The aim here is to find the pressure at which TiRuO3 (R3c) has a lattice parameter a of 4.783 Å, give or take 0.003 Å. Each run uses PBEsol in GPAW. The available settings are limited to 0, 2.5, 5 and 7.5 GPa.

At 2.5 GPa, the first result is 4.759 Å.

The current value is too low. It is known that pressure usually shortens the lattice parameters, so 0 GPa is the sensible next setting. It gives 4.782 Å.

Close enough to 4.783 Å, so no further runs are needed.